For Mo2TeSe2S (P3m1), the strain along [0001] under uniaxial stress giving a density of 7.10 g/cm³ within 0.01 g/cm³ is located with PBE+D3(BJ) calculations in VASP. Runs are restricted to -2.25, -1.5, -0.75 and 0 %, and no other settings can be used.

The calculation at 0 % yields 7.01 g/cm³. It is known that stretching a crystal usually lowers its density. With the current value too low, -1.5 % was therefore chosen next, and 7.11 g/cm³ was obtained.

This is within the tolerance, and the search ends. Interpolation between the runs places exactly 7.10 g/cm³ at about -1.350 %.